# A worked example: biaxial strain in the (0001) plane and the mean nearest-neighbour distance of Ga8Se5S3 (P3m1)

The task is to find the biaxial strain in the (0001) plane at which Ga8Se5S3 (P3m1) has a mean nearest-neighbour distance of 2.409 Å. A result within 0.001 Å counts. We use r2SCAN+D3(BJ) in the unnamed code. Runs are possible at -1, -0.5, 0, +0.5 and +1 %, and at no other setting.

First try: +1 %. This gives 2.413 Å.

Physics tells us that stretching a crystal usually moves its atoms apart. The value is too high, so we step to 0 %. The result is 2.405 Å.

A linear estimate gives about +0.50 %. We pick +0.5 %, the closest available setting. The run gives 2.409 Å.

The result lies within the tolerance. The search is over after three runs.